# BaAg2GeS4 (I-42m): reaching a target mean nearest-neighbour distance by varying the biaxial strain in the (001) plane

Our aim is a mean nearest-neighbour distance of 2.459 Å for BaAg2GeS4 (I-42m), within 0.001 Å, by choosing the biaxial strain in the (001) plane. We find the right setting through PET-OMat-S+D3(BJ) calculations done with UPET 0.3.1. For this question, results are available only for 0, +1, +2 and +3 %.

Our starting point is 0 %. There the result is 2.439 Å. We know that stretching a crystal usually moves its atoms apart. With the current value too low, this points to +2 % as the next setting, and the run there gives 2.459 Å. With this, the target of 2.459 Å is met within the tolerance, and we stop.